Which of 11 films with (11-20) faces that contain oxygen has an ionisation energy of 4.82 eV, to within 0.10 eV? The ionisation energy is calculated with PBEsol in VASP 6.6.1, one candidate at a time.

The following table lists the mean nearest-neighbour distance of the candidates, as found in earlier calculations.

```
candidate,crystal structure,film,mean nearest-neighbour distance (Å)
La2SeO2(11-20),P-3m1,8.1 Å,2.4326
BeO(11-20),wurtzite,5.4 Å,1.5603
GaCuO2(11-20),P6_3/mmc,7.4 Å,1.8568
Mg3ZnO4(11-20),R-3m,7.5 Å,2.0348
ScInO3(11-20),P6_3/mmc,3.4 Å,2.0033
InCuO2(11-20),P3m1,3.4 Å,1.9464
LuYO3(11-20),P3m1,5.4 Å,2.1044
YZnPO(11-20),R-3m,5.8 Å,2.2585
NaSbO3(11-20),R-3,10.7 Å,2.0409
Cs2O(11-20),R-3m,18.6 Å,2.7267
AlGaO3(11-20),R-3,9.8 Å,1.8532
```

We are guided by earlier results for films with (11-20) faces that contain oxygen: within this group, a larger mean nearest-neighbour distance mostly goes with a lower ionisation energy.

The first candidate is La2SeO2(11-20), whose ionisation energy comes out at 4.16 eV. The target has not been reached, and so the next choice is LuYO3(11-20), with a smaller mean nearest-neighbour distance (2.1044 Å). This gives 3.94 eV. Against expectation, LuYO3(11-20) moves us away from the target, so the mean nearest-neighbour distance alone cannot guide the choice. We go on. Since the value is too low, we choose GaCuO2(11-20), with a smaller mean nearest-neighbour distance of 1.8568 Å, and obtain 4.82 eV. So this is the crystal we were seeking, and no further candidates need be examined.